### A target density of states near the Fermi level among crystals that contain titanium

Candidates: 11 crystals that contain titanium. Target density of states near the Fermi level: 0.79 states/eV per atom, within 0.03 states/eV per atom. Method: PBE in CP2K, one candidate at a time. Earlier calculations give the volume per atom of each candidate:

\begin{tabular}{lr}
\hline
candidate & volume per atom (Å³) \\
\hline
Ti2ZnN2 (P4mm) & 15.26 \\
HfTiCrN3 (I4mm) & 10.23 \\
Sr2TiRuO6 (I4/m) & 12.37 \\
ZrTi2MoSi4 (Pmm2) & 15.83 \\
Ti2FeSe2S2 (C2/m) & 16.55 \\
TiRe2Mo (Heusler) & 15.25 \\
Hf2TiN2O (I4/mmm) & 11.03 \\
TiAlIr (P3m1) & 15.37 \\
TiCrN2 (P4/mmm) & 9.28 \\
Ti3Al3Ru2 (Pmm2) & 15.13 \\
Ti3Pt (Pm-3n) & 16.06 \\
\hline
\end{tabular}

The choice is guided by earlier results for crystals that contain titanium. There, a larger volume per atom usually means a higher density of states near the Fermi level.

TiCrN2 is calculated first. It gives 0.33 states/eV per atom. The value lies below the target. A candidate with a larger volume per atom is needed. Ti3Al3Ru2, at 15.13 Å³, gives 0.80 states/eV per atom. This is the crystal sought. The search ends.